Among 12 crystals of space group R3m, we look for one with a longitudinal speed of sound of 3.566 km/s, to within 0.100 km/s. Each candidate is calculated in turn with PET-OMat-S, using UPET 0.3.1. For each candidate the volume per atom is known from earlier calculations, and the values are as follows.

```
candidate	volume per atom (Å³)
ZrNbSiC	15.298
Al2In5Sb2P5	27.344
Ga2In2SbAs3	28.329
LiMn2NiSb2	18.139
Zn5Cd2Te6S	30.025
MgAl4As4Se	24.177
Be5Hg2TeS6	18.754
Hf3VWC5	11.326
AlIn3BiAs3	30.409
Al3Ga2As5	23.651
ZrTiWC2	12.890
GdYPt2Bi2	25.801
```

Earlier results for crystals of space group R3m show that those with a larger volume per atom mostly have a lower longitudinal speed of sound, and this guides the choice. Our first choice is LiMn2NiSb2. The result is 4.133 km/s. Too high. The next candidate, Al3Ga2As5, has a larger volume per atom of 23.651 Å³ and gives 5.287 km/s. The result for Al3Ga2As5 went against the rule of thumb, away from the target. This shows the volume per atom is not the whole story, and the search continues. We are above the target, so we move to a larger volume per atom and take AlIn3BiAs3 (30.409 Å³). The result is 3.535 km/s. That settles it: AlIn3BiAs3, at 3.535 km/s, meets the target after three runs.